Picking out a crystal of wanted formation energy from crystals that contain zirconium

Using VASP with PBE, we calculate the formation energy of 12 crystals that contain zirconium one at a time, until one reaches -0.615 eV/atom within 0.100 eV/atom.

From earlier calculations, the volume per atom of every candidate is already known:

```
candidate      structure  volume per atom (Å³)
ZrHf2CrC4           C2/m                 11.77
Zr9Tl14CoNi6       Fm-3m                 21.01
SrZrTiPbO6         F-43m                 13.43
Sr2ZrTiO6           P4mm                 13.59
ZrCdB2O6             R-3                 11.35
ZrCu                Cmcm                 17.66
ZrZnO3               R3c                 12.06
Zr2HfTiSi4            Pm                 16.94
Zr2N2O            I4/mmm                 17.98
CaLa2Zr            P-3m1                 33.94
Zr3Si4SnS2O14         Pm                 12.91
ZrSn3TeS7            R3m                 25.75
```

Earlier results for crystals that contain zirconium show that those with a larger volume per atom mostly have a higher formation energy. This guides the choice of candidates. First up is CaLa2Zr: 0.162 eV/atom. Too high. Moving to a smaller volume per atom, we try ZrSn3TeS7 (25.75 Å³) and get -0.562 eV/atom. This crystal is the one sought, so the search ends after two runs.